We seek the strain along [0001] under uniaxial stress at which Pt (hcp) attains a volume per atom of 15.779 Å³, within 0.010 Å³, using PBE calculations in CP2K. Calculations are, however, available only at -1.5, -0.75, 0, +0.75 and +1.5 %, so the answer must be drawn from these settings alone.

The first run, at 0 %, gives 15.755 Å³.

It is known that stretching a crystal usually gives it more volume. As the result obtained so far is too low, the search moves accordingly to +1.5 %, where the value is 15.869 Å³.

As the target is bracketed by 0 % and +1.5 %, the next point is taken at +0.75 %, within that interval, giving 15.810 Å³.

Although the target of 15.779 Å³ is bracketed by the results for 0 % and +0.75 %, two neighbouring settings, it is not matched within the tolerance by either. The best available is 0 %, at 15.755 Å³. A linear estimate places the target at about +0.33 %.